We look for the strain along [0001] under uniaxial stress that brings the volume per atom of HfB2 (P6/mmm) to 9.655 Å³, to within 0.007 Å³, with PBEsol calculations run in CP2K. Runs can be done only at -2.4, -1.6, -0.8 and 0 %.

The run at -0.8 % comes first and returns 9.704 Å³. The current result is too high. Because stretching a crystal usually gives it more volume, the step goes to -1.6 %. It gives 9.656 Å³. That meets the target 9.655 Å³ within the tolerance. Search complete after two runs.